In3SbAsP (Pm): the biaxial strain in the (001) plane is sought at which the volume per atom equals 27.86 Å³ within 0.08 Å³. Runs use LDA in SIESTA 5.4.2. The available settings are limited to -2, -1, 0, +1 and +2 %.

The search begins at -1 %, with a result of 28.28 Å³. Current result: too high. Because stretching a crystal usually gives it more volume, the search moves to -2 %. Result: 27.90 Å³. The target is 27.86 Å³, and this result is within tolerance. The search ends after two runs.